Matching a target elastic constant C11 among crystals of two elements

Here we search 13 crystals of two elements for an elastic constant C11 of 206.3 GPa, to within 10.0 GPa. Each candidate is calculated in turn with CHGNet 0.3.0, using the chgnet package. Here is the volume per atom for each candidate, taken from earlier calculations.

| candidate | structure | volume per atom (Å³) |
|---|---|---|
| LiIn | CsCl type | 19.6 |
| Ga2O3 | R-3c | 10.0 |
| ScN | rock salt | 11.6 |
| HgSe | zinc blende | 30.9 |
| NiF2 | rutile | 11.5 |
| RuGe | CsCl type | 14.2 |
| TiO2 | P4_2/mnm | 10.7 |
| WP | WC type | 14.4 |
| Lu2C | R-3m | 21.2 |
| YIn3 | Cu3Au type | 25.2 |
| FeNi | P4/mmm | 11.2 |
| LaAs | rock salt | 29.0 |
| GaP | R-3m | 21.0 |

In earlier results for crystals of two elements, a lower elastic constant C11 mostly came with a larger volume per atom, so the volume per atom serves as a guide.

1. First up is HgSe, which gives 46.0 GPa.
2. Too low, so the next pick has a smaller volume per atom. That is LiIn, at 19.6 Å³, and it comes out at 14.8 GPa.
3. Contrary to the rule of thumb, LiIn moved the result away from the target. Other factors besides volume per atom are at work, so the search continues. Since the value falls short, we turn to Ga2O3, with a smaller volume per atom of 10.0 Å³. The result is 311.4 GPa.
4. Using a linear estimate, a volume per atom of about 13.4 Å³ should hit the target. The best match left is RuGe, with 14.2 Å³, and its result is 284.6 GPa.
5. The result is above the target. Moving to a larger volume per atom, we try WP (14.4 Å³), which gives 211.8 GPa.

After five runs, the answer is WP, whose result of 211.8 GPa meets the target of 206.3 GPa.